### Matching a required band gap among crystals of space group P3m1

Here the task is to find, among 8 crystals of space group P3m1, a crystal with a band gap of 1.5 eV, within 0.1 eV. The band gap is calculated in PySCF 2.15.1 with PBEsol, candidate by candidate. Before these calculations, the structures were relaxed with r2SCAN. Below, each candidate is listed with its mean atomic mass, which is already known.

```
candidate    mean atomic mass (u)
Al3GaIn2As6                    69
WSi2C3                         46
Si5GeC6                        24
ZrZnN2                         46
Ge3Sn                          84
In3P2N                         70
Zn2SeS                         60
Zn4SeS3                        55
```

Since earlier results for crystals of space group P3m1 mostly pair a higher mean atomic mass with a smaller band gap, the candidates are chosen accordingly.

First, Ge3Sn is calculated. Its band gap comes out as 0.0 eV. The result is too low. The next candidate therefore has a lower mean atomic mass: Zn4SeS3, at 55 u, which gives 1.5 eV. This crystal is therefore the one sought, and the search ends.